We calculate the band gap of MgZnO2 (P4/mmm) with PBEsol in SIESTA 5.4.2 at several values of the thickness of a film with (110) faces, and stop when it reaches 1.513 eV within 0.004 eV. At present the workflow accepts just the settings 6.3, 8.4, 10.5 and 12.6 Å.

At 10.5 Å, the first calculation yields 1.494 eV.

Since the value is too low and one point gives no direction, we make a second run at 6.3 Å. It yields 1.423 eV.

That step moves away from the target. We therefore try 12.6 Å, on the other side, and get 1.513 eV.

The result matches 1.513 eV within the tolerance, and the search stops after three runs.

The following table collects every run from the steps above in the order we carried them out.

| thickness (Å) | band gap (eV) |
|---|---|
| 10.5 | 1.494 |
| 6.3 | 1.423 |
| 12.6 | 1.513 |